### Choosing the biaxial strain in the (001) plane at which Mg2CdGeS4 (Cm) attains a required volume per atom

For Mg2CdGeS4 (Cm), which biaxial strain in the (001) plane gives a volume per atom of 19.88 Å³, within 0.04 Å³? We answer this with calculations in VASP, using rev-vdW-DF2. Calculations can be run only at the following settings: 0, +1, +2 and +3 %.

The first run, at 0 %, gives 19.03 Å³. The value so far is too low. Since stretching a crystal usually gives it more volume, the next setting to try is +1 %, which gives 19.30 Å³. From the last two runs, a linear estimate places the target near +3.1 %. The run at +3 %, the nearest available, yields 19.89 Å³. The result falls within the tolerance, so no further runs are needed. In all, three runs were made.

Below, the runs just described are listed in the order in which they took place.

| strain (%) | volume per atom (Å³) |
|---|---|
| 0 | 19.03 |
| 1 | 19.30 |
| 3 | 19.89 |